### Ga2InAs3 (P3m1): steering its mean nearest-neighbour distance with the biaxial strain in the (10-10) plane

The task is to find the biaxial strain in the (10-10) plane at which Ga2InAs3 (P3m1) has a mean nearest-neighbour distance of 2.4583 Å, within 0.0020 Å. Calculations with PET-MAD-S 1.6+D3(BJ), run in UPET 0.3.1, provide the answer. The available runs cover -0.8, 0, +0.8 and +1.6 % and nothing in between.

A first run at +0.8 % returns 2.4791 Å. So far the result is too high, and stretching a crystal usually moves its atoms apart. That points the search toward -0.8 %, where the value becomes 2.4577 Å. The value meets the target of 2.4583 Å within the tolerance. The search is complete after two runs.